The mean nearest-neighbour distance of AlAs (zinc blende) depends on the share of As replaced by Sb. Which share of As replaced by Sb gives 2.67 Å, within 0.01 Å? PBE+D3(BJ) calculations in SIESTA are used to find out. Runs are available only at 0, 25, 50, 75 and 100 %.

At 25 %, the first run gives 2.51 Å. The value is below the target. With one run the direction is not known, so the second run is at 75 %. Result: 2.57 Å. The value moved the right way, not far enough. Going on to 100 % gives 2.67 Å. That is close enough to 2.67 Å. Search done after three runs.